Screening of crystals of the NiAs type by elastic constant C12

The question addressed was which of 11 crystals of the NiAs type would have an elastic constant C12 of 108.8 GPa with a tolerance of 3.0 GPa. Calculations with r2SCAN in VASP were performed on one candidate at a time.

For each candidate, the mean nearest-neighbour distance obtained in earlier calculations is listed in the table that follows.

<table>
<tr><th>candidate</th><th>mean nearest-neighbour distance (Å)</th></tr>
<tr><td>ZrSe</td><td>2.7549</td></tr>
<tr><td>VN</td><td>2.0487</td></tr>
<tr><td>PdTe</td><td>2.8099</td></tr>
<tr><td>PdS</td><td>2.5332</td></tr>
<tr><td>PtPb</td><td>2.8077</td></tr>
<tr><td>AlAs</td><td>2.6243</td></tr>
<tr><td>NiSe</td><td>2.4851</td></tr>
<tr><td>TiAs</td><td>2.6039</td></tr>
<tr><td>PtSb</td><td>2.7724</td></tr>
<tr><td>InAu</td><td>2.8302</td></tr>
<tr><td>PtAs</td><td>2.6233</td></tr>
</table>

For crystals of the NiAs type, previous results indicated that the mean nearest-neighbour distance and the elastic constant C12 mostly moved in opposite directions, those with a larger mean nearest-neighbour distance having a lower elastic constant C12. This informed the selection.

PtSb was calculated first, and its elastic constant C12 was found to be 120.8 GPa.

As the value exceeded the target, the next candidate was InAu, whose mean nearest-neighbour distance was larger at 2.8302 Å. The result was 84.9 GPa.

A straight line through the last two results put the target at a mean nearest-neighbour distance of about 2.7917 Å. Of the candidates left, PtPb came nearest, at 2.8077 Å, and it gave 91.9 GPa.

After three runs, the search was closed without a result. The rule that guided it, applied to the values already obtained, called for a mean nearest-neighbour distance between 2.7724 Å and 2.8077 Å. No candidate that remained untried fell within these bounds, and the nearest value found was 120.8 GPa, for PtSb.